Finding the share of Se replaced by S that gives CdSe (wurtzite) the wanted Debye temperature

I ran PBEsol in VASP to find the share of Se replaced by S at which CdSe (wurtzite) reaches a Debye temperature of 204.1 K. The tolerance was 2.0 K. The settings available to me are 0, 25, 50, 75 and 100 %, and nothing in between.

Starting at 0 %, I got 179.3 K.

Since the first run already used a setting at the end of the range, there was nowhere to go but back. Its value had been too low. I moved to 25 %. That run gives 185.9 K.

A linear estimate through the last two runs points to about 94 %. 100 % is the nearest setting available, and it gives 217.5 K.

Drawing a straight line through the last two points puts the target near 68 %. The nearest setting I can use is 75 %. It gives 205.2 K.

That is within the tolerance, so the search stops here.